For CrMoSi2 (P2_1), the biaxial strain in the (100) plane is varied until the mean nearest-neighbour distance comes within 0.0010 Å of 2.3585 Å, with each setting calculated in VASP at the PBEsol level. The available settings are limited to -1.6, -0.8, 0, +0.8 and +1.6 %, and no runs are possible at other values.

Starting at 0 %, the first result is 2.3622 Å.

The value obtained so far is too high. Since stretching a crystal usually moves its atoms apart, the next run is made with −0.8 %, which gives 2.3551 Å. Neither −0.8 % nor 0 % gives a result within the tolerance, although the target of 2.3585 Å lies between their results and no setting exists between them. The nearest result is 2.3551 Å, obtained for −0.8 %. By straight-line interpolation, the target would be reached at about −0.42 %.